Value of biaxial strain in the (010) plane giving a required density for CoNiSiGe (P2_1)

At which biaxial strain in the (010) plane does the density of CoNiSiGe (P2_1) reach 8.076 g/cm³, within 0.020 g/cm³? Calculations with PBEsol in VASP 6.6.1 answer this. Calculations can be run at -3, -1.5, 0, +1.5 and +3 % only.

A first run at 0 % yields 7.874 g/cm³. The value so far is too low. Since stretching a crystal usually lowers its density, the next run uses -1.5 %, which gives 7.987 g/cm³.

A linear estimate through the last two results gives about -2.7 %. Nearest available is -3 %: 8.077 g/cm³. This meets the target within the tolerance. The search ends after three runs.

The runs, in the order in which they were carried out, are as follows.

```
strain (%)  density (g/cm³)
0                     7.874
-1.5                  7.987
-3                    8.077
```